### How the biaxial strain in the (0001) plane controls the density of SiC (P6_3mc)

The question here is at which biaxial strain in the (0001) plane the density of SiC (P6_3mc) reaches 3.01 g/cm³, within 0.01 g/cm³, and we answer it with PET-OMat-S calculations in UPET 0.3.1. Keep in mind, though, that runs are possible at 0, +1.5, +3 and +4.5 % and nowhere in between.

We start at 0 %, which gives 3.17 g/cm³.

What we have so far is too high. Physics helps here: stretching a crystal usually lowers its density. Following that, the next setting is +3 %, and it gives 3.01 g/cm³. That is close enough, and with two runs made the search is finished.